Wanted is the biaxial strain in the (100) plane at which the maximum zone-centre phonon frequency without LO shift of LiInO2 (I4_1/amd) comes to 579 cm⁻¹, give or take 3 cm⁻¹. The answer comes from calculations with PBEsol in Quantum ESPRESSO. Results can be obtained at 0, +1.2, +2.4 and +3.6 % only.

The search begins at 0 %, which gives 530 cm⁻¹.

The first run used a setting at one end of the range. Its value was too low. Only settings on one side remain. The next run uses +2.4 %. It gives 578 cm⁻¹. This is within the tolerance. The search ends.